Using r2SCAN in VASP, we searched for the share of Cd replaced by Zn giving a density of 5.126 g/cm³ for Cd4TeSeS2 (Pm), to within 0.010 g/cm³. The available runs covered 0, 37.5, 50, 75 and 100 % and no other settings.

At 100 %, the first result was 4.909 g/cm³. With the first run at one end of the range and its value too low, the remaining settings all lay on one side. We ran 50 % next and obtained 5.122 g/cm³. That result lay close enough to the target of 5.126 g/cm³, so no further runs were made.